The aim is the biaxial strain in the (0001) plane at which MgZn2O3 (P3m1) has a density of 4.47 g/cm³, to within 0.01 g/cm³. Calculations use PBE in VASP. The choice is limited to -0.75, 0, +0.75 and +1.5 %, since calculations are possible at these settings and at no others.

First, 0 %: the run gives 4.56 g/cm³.

It is known that stretching a crystal usually lowers its density. Because the current value is too high, the next run used +0.75 % and obtained 4.52 g/cm³.

A straight line through the last two runs reaches the target at about +1.69 %. The nearest available setting, +1.5 %, gives 4.48 g/cm³.

This is within the tolerance. The search is complete after three runs.